# The biaxial strain in the (100) plane required for a set density in W2MoSi6 (C222)

The task is to determine the biaxial strain in the (100) plane that brings the density of W2MoSi6 (C222) to 8.421 g/cm³, allowing a deviation of 0.030 g/cm³. Each run is an r2SCAN calculation in the unnamed plane-wave code. Consider only -2.4, -1.2, 0, +1.2 and +2.4 %, since runs at any other setting are not possible here.

The run at 0 % returns 8.753 g/cm³. With the value too high, the next setting is chosen on the side indicated by the fact that stretching a crystal usually lowers its density. This is +1.2 %, and the result is 8.595 g/cm³. The line through the two most recent results meets the target at roughly +2.5 %. Rounded to an available setting, this is +2.4 %, giving 8.439 g/cm³. This lies within the tolerance, and the search ends.